Calculations with PET-MAD-S 1.6 in UPET 0.3.1 determine which biaxial strain in the (001) plane brings the density of Cs2AgBiBr6 (Fm-3m) to 4.887 g/cm³, within 0.007 g/cm³. Runs are possible only at the following settings: -2.4, -1.6, -0.8 and 0 %.

A first calculation at 0 % gives 4.845 g/cm³. So far the result is too low. It is known that stretching a crystal usually lowers its density. The next setting is therefore −0.8 %, and it yields 4.891 g/cm³. The value is within the tolerance. The search ends.